# Which value of the strain along [001] under uniaxial stress brings TiNbO4 (P4/mmm) to the wanted density

I wanted to find the strain along [001] under uniaxial stress at which TiNbO4 (P4/mmm) has a density of 5.91 g/cm³ (tolerance 0.01 g/cm³), so I ran VASP with PBEsol at several settings. Any run I do has to be at one of -0.8, 0, +0.8 and +1.6 %, as no other settings are possible.

Starting at 0 %, I got a value of 5.88 g/cm³. The last result was too low, and since stretching a crystal usually lowers its density, -0.8 % was the sensible next setting. That run gave 5.91 g/cm³. That falls within the tolerance, so I did not need further runs. It took two runs in all.